# Tuning the density of ZnCd2WN4 (Pc) by biaxial strain in the (001) plane

The task is to locate the biaxial strain in the (001) plane for which the density of ZnCd2WN4 (Pc) equals 7.482 g/cm³, with a tolerance of 0.010 g/cm³. All runs use SevenNet-0 in SevenNet. Runs can be carried out at -1.5, -0.75, 0, +0.75 and +1.5 %, and at no other settings.

The first run, at 0 %, gives 7.428 g/cm³. Given that stretching a crystal usually lowers its density, and that the present value is too low, the setting −0.75 % follows. Its result is 7.479 g/cm³. Since the target of 7.482 g/cm³ is met within the tolerance, the search stops here.